There are 9 crystals that contain oxygen to choose from. We look for one with a band gap of 2.190 eV, within 0.100 eV, calculating one candidate at a time with WC in PySCF 2.15.1. Before these calculations, the structures were relaxed with LDA.

For each candidate, the mean atomic mass is known in advance, as listed below.

```
candidate  structure  mean atomic mass (u)
ZrHfO4         P-4m2                  55.6
LiNbO3           R3c                  29.6
Li2TaNbO6         R3                  38.4
LaYAl2O6         R32                  37.8
LaNbPb2O6       Pmm2                  74.2
ScNbPb2O6       Pmm2                  64.8
LaAl2BiO6        R32                  49.8
NbAlPb2O6       Pmm2                  63.0
LiTaO3           R3c                  47.2
```

Among crystals that contain oxygen, a higher mean atomic mass has in earlier results mostly gone together with a smaller band gap. The search draws on this tendency.

A first calculation for LiTaO3 gives a band gap of 3.850 eV.

This is too high, so a crystal with a higher mean atomic mass comes next. It is ScNbPb2O6, with a mean atomic mass of 64.8 u, and it gives 2.233 eV.

This meets the target of 2.190 eV within the tolerance. The crystal sought has been found after two runs.